Here the strain along [100] under uniaxial stress is varied until the transverse strain of NiCuAg4Sn2 (Pm) lies within 0.04 % of 0.40 %. Every run uses r2SCAN and the program VASP 6.6.1. It should be borne in mind that the computations are limited to -1, -0.5, +0.5 and +1 %.

Starting at +0.5 %, the result is -0.21 %. As the current value is too low and a crystal that is stretched in one direction usually shrinks across it, the search moves to -1 %. This gives 0.37 %. We are within the tolerance, so the search is complete.